### Density of states near the Fermi level of crystals of space group I4mm that contain sulfur: selection of a candidate

The density of states near the Fermi level of 12 crystals of space group I4mm that contain sulfur is calculated one candidate after another with PBEsol in GPAW, until one is within 0.020 states/eV per atom of 0.509 states/eV per atom.

For all candidates the mean atomic mass is known in advance. The values are:

| candidate | mean atomic mass (u) |
|---|---|
| TaVS5 | 56.03 |
| HfMoS5 | 62.11 |
| TaSbS5 | 66.14 |
| TaNbS5 | 62.02 |
| BaCuSnS4 | 63.98 |
| Cd3TeSeS | 95.98 |
| WSiS5 | 53.18 |
| LaYCuS4 | 59.94 |
| WSnS5 | 66.12 |
| BaBiS2Br | 98.07 |
| ZrMoS5 | 49.64 |
| CdSnPbS3 | 89.08 |

The choice was guided by earlier results for crystals of space group I4mm that contain sulfur, in which a higher mean atomic mass mostly comes with a lower density of states near the Fermi level. The first calculation is for WSiS5 and gives 0.453 states/eV per atom. The value is under the target. Next is ZrMoS5, whose mean atomic mass is lower, at 49.64 u. The result is 0.522 states/eV per atom. This crystal is therefore the one that was looked for.